Which biaxial strain in the (010) plane gives Si3Sn (Fmm2) an in-plane stress of -1.574 GPa, within 0.200 GPa? Runs with GFN1-xTB in tblite 0.8.0 settle the question. Calculations are available only at the following settings: -1.5, -0.75, +0.75 and +1.5 %.

The search begins at -0.75 %, with a result of -0.803 GPa. The value so far is too high. Since more stretching needs more tensile stress, the next run uses -1.5 %, which gives -1.615 GPa. The value falls inside the tolerance around the target, -1.574 GPa, and the search ends. Interpolation between the runs places exactly -1.574 GPa at about -1.462 %.